### Setting the transverse strain of LiAl (Fd-3m) by varying the strain along [111] under uniaxial stress

Using the unnamed code with PBEsol, runs at several settings were made to find the strain along [111] under uniaxial stress at which the transverse strain of LiAl (Fd-3m) is 0.160 %, within 0.030 %. Only the settings -3, -1.5, +1.5 and +3 % were available for the runs.

The first run, at -3 %, gives 0.291 %. It is known that a crystal that is stretched in one direction usually shrinks across it. As the current value was too high, this pointed towards +1.5 %, and that run returned -0.173 %. A straight line through the last two runs reaches the target at about -1.7 %, so the next run was made at the nearest available setting, -1.5 %, which gives 0.174 %. That is within the tolerance, so this run concluded the search.